## Biaxial strain in the (10-10) plane required for a target strain normal to the plane in HfTiVN3 (P3m1)

For HfTiVN3 (P3m1), the biaxial strain in the (10-10) plane giving a strain normal to the plane of -0.68 %, within 0.10 %, is located through PET-OMat-S calculations in UPET. Runs are possible only at -1.6, -0.8, +0.8 and +1.6 %.

Run 1 is at -0.8 %: 0.66 %.

A crystal that is stretched in a plane usually gets thinner across it. As the value is too high, +0.8 % is the next setting to try. It gives -0.63 %. This is close enough to -0.68 %. The search is complete.